My question here is simple: what biaxial strain in the (001) plane brings the mean nearest-neighbour distance of AlNiCuMo (Pmmm) to 2.569 Å, give or take 0.003 Å? To find out, I ran PET-OMAD-S calculations in UPET 0.3.1. I could only run the calculations at -1, -0.5, 0, +0.5 and +1 %, so the answer has to come from those settings.

I started at +0.5 % and got 2.589 Å. So far the value was too high. It is well established that stretching a crystal usually moves its atoms apart, so the next setting to try was 0 %, and it gave 2.577 Å.

The linear estimate from the last two runs is about -0.33 %. The nearest setting I can use is -0.5 %, which gives 2.563 Å. Here the search comes up empty. The results for -0.5 % and 0 %, two neighbouring settings, lie on either side of the target of 2.569 Å, but both fall outside the tolerance. -0.5 % is the closer, giving 2.563 Å, and a straight line between the two reaches the target near -0.29 %.